One of 9 crystals that contain aluminium is wanted whose band gap is 2.94 eV within 0.10 eV. The band gap comes from HSEsol runs in the unnamed code, one crystal per run. The calculations use structures relaxed previously with rVV10. The mean atomic mass of each candidate, known beforehand, is listed below.

| candidate | structure | mean atomic mass (u) |
|---|---|---|
| Al2B2PN3 | P-6m2 | 19 |
| AlBP2 | P3m1 | 25 |
| AlB2N3 | Amm2 | 15 |
| AlB2As3 | Amm2 | 46 |
| Al2Ge2O5 | P-3m1 | 31 |
| AlBN2 | P3m1 | 16 |
| Al2B2SbN3 | P-6m2 | 30 |
| AlB2Sb3 | Amm2 | 69 |
| AlBAs2 | P3m1 | 47 |

Guide for the choice: in earlier results for crystals that contain aluminium, the band gap was mostly smaller where the mean atomic mass was higher.

The first candidate is AlB2As3, with a band gap of 1.17 eV.

The value falls short of the target, so the next candidate has a lower mean atomic mass. AlBP2, at 25 u, gives 0.00 eV.

AlBP2 gives a result further from the target than its mean atomic mass would suggest. The mean atomic mass is not all that counts, and the search goes on. Since that is too low, AlB2N3, with a lower mean atomic mass of 15 u, is next. Result: 3.75 eV.

A straight line through the last two results puts the target at a mean atomic mass of about 17 u. Nearest among the rest is AlBN2 (16 u), which gives 2.98 eV.

This crystal matches the target value 2.94 eV, so the search stops after four runs.